Selecting a crystal by formation energy from crystals of space group Imm2

We search 16 crystals of space group Imm2 for a formation energy of -1.4290 eV/atom, within 0.1000 eV/atom, running r2SCAN in GPAW on a single candidate at each step. Below, each candidate appears with its known mean atomic mass.

| candidate | mean atomic mass (u) |
|---|---|
| Ti2NbCN2 | 38.1 |
| BaSrSn2S6 | 65.5 |
| Ga2InSb3 | 103.3 |
| SrCaTi2O6 | 31.9 |
| In3SbAs2 | 102.7 |
| Cd2PbTe2Se | 127.7 |
| Al2B3Sb5 | 69.5 |
| YAl3InN5 | 35.5 |
| Zr3HfNbC3N2 | 60.9 |
| Al2InAs2P | 58.3 |
| Ge3C2 | 48.4 |
| YSc3InN5 | 40.9 |
| Cd2SiH2O5 | 33.5 |
| CsRbAl2As2O7 | 41.1 |
| SbAsTe2Se | 106.2 |
| In2BSb3 | 101.0 |

For crystals of space group Imm2, earlier results indicate that the mean atomic mass and the formation energy mostly rise together. The search therefore picks candidates by their mean atomic mass.

The first candidate is Cd2SiH2O5, with a formation energy of -1.6668 eV/atom. This is too low, so the next candidate has a higher mean atomic mass: CsRbAl2As2O7, at 41.1 u. It gives -2.2807 eV/atom. The result for CsRbAl2As2O7 moves away from the target, against the rule of thumb, so the mean atomic mass does not decide the outcome alone. The search continues. To bring the result up toward the target, we choose a higher mean atomic mass: BaSrSn2S6 with 65.5 u, giving -1.2082 eV/atom. We next calculate Zr3HfNbC3N2, whose mean atomic mass of 60.9 u lies nearest to the estimate of about 60.5 u from a straight line through the last two results. It gives -1.3727 eV/atom. That identifies the crystal in question, which ends the search after four runs.